The task is to find which of 13 crystals that contain rubidium has an elastic constant C44 of 5 GPa, to within 1 GPa. We work through the candidates one by one. The calculations use PBEsol in VASP.

For each candidate, the formation energy is already known from earlier calculations. The table shows these values.

| candidate | formation energy (eV/atom) |
|---|---|
| Rb2KTaNb2O9 (P3m1) | -2.6342 |
| Rb4TiSe4 (P-43m) | -1.1639 |
| Cs3RbI4 (Im-3m) | -1.6788 |
| RbClO4 (P4_2/nmc) | -0.7617 |
| Rb4HCl3 (P4/mmm) | -1.5177 |
| Cs3RbCl4 (Im-3m) | -1.9771 |
| Rb2Zr2O5 (P4/mmm) | -2.7790 |
| Rb2SnBr6 (Fm-3m) | -1.3623 |
| CsRbCl2 (P-3m1) | -1.9660 |
| RbMgBi (P4/nmm) | -0.4953 |
| Rb2TaNbO6 (Fm-3m) | -2.6251 |
| Rb2ZrCl6 (Fm-3m) | -2.0203 |
| RbPb2AsBr2 (P-6m2) | -0.8496 |

Among crystals that contain rubidium, a higher formation energy mostly goes with a lower elastic constant C44. This is known from earlier results. It guided my choice.

The first candidate is Rb2SnBr6. Its elastic constant C44 comes out as 9 GPa. This is too high. So we pick a crystal with a higher formation energy: Rb4TiSe4, with -1.1639 eV/atom. It gives 6 GPa. This result is within the tolerance, so the search is over. This is the crystal we wanted.